The aim is to find the biaxial strain in its plane that brings the film height of SnSe2 (single layer) to 3.20 Å, within a tolerance of 0.01 Å. The calculations are carried out with PBE in VASP 6.6.1. It should be recorded that runs were possible at -1.2, 0, +1.2 and +2.4 % and at no other settings.

A first calculation was made at -1.2 %. It gave 3.22 Å. Because the first run was made at the extreme setting and its result was too high, the search can proceed in one direction only. The run at +1.2 % followed and gave 3.16 Å. A linear estimate from the last two results places the target near -0.4 %. The run at 0 %, the closest setting available, gave 3.19 Å. This result falls within the accepted tolerance around the target of 3.20 Å. No further setting was tested.